# Searching among crystals that contain aluminium for a given minimum direct gap

We search 15 crystals that contain aluminium for a minimum direct gap of 1.75 eV, within 0.10 eV, calculating one candidate at a time with PBEsol in VASP. Earlier calculations provide the volume per atom for each of the candidates, which we collect in the table below.

```
candidate	structure	volume per atom (Å³)
Sc2Al2GaAs5	Imm2	24.7
ZnAl6SiN8	Pm	10.4
KAlGeO4	P31c	15.4
La2YAlO6	Fm-3m	12.8
LaScAl2O6	P4/mmm	10.1
AlGaBi2O6	R3	11.5
GaAl3As4	P3m1	22.9
AlGa2In3N6	Cm	13.2
AlIn4P5	R3m	24.4
Mg2Al3InO8	R-3m	10.3
Sc3Al3In2N8	C2/m	10.6
AlGa2In3P6	Cm	22.7
Al2In2SeS3	Pm	22.2
AlGaCu2S4	I-4	18.2
Al2O3	Cmcm	8.2
```

Among crystals that contain aluminium, a larger volume per atom has mostly gone together with a smaller minimum direct gap in earlier results. This trend, which we apply only within crystals that contain aluminium, guides our choice. The first candidate is ZnAl6SiN8, whose minimum direct gap comes out at 2.75 eV. That is too high, so the next candidate should have a larger volume per atom: KAlGeO4, with 15.4 Å³, which gives 3.80 eV. The result for KAlGeO4 moved away from the target, against the rule of thumb, so the volume per atom is not all that counts. The search continues nonetheless. Since the result is above the target, we turn to a crystal with a larger volume per atom, namely Sc2Al2GaAs5 (24.7 Å³). It gives 0.98 eV. Drawing a straight line through the last two results, we expect the target near a volume per atom of 22.2 Å³. The closest remaining candidate is Al2In2SeS3 (22.2 Å³), which yields 1.73 eV. This is the crystal we were looking for, so the search ends here after four runs.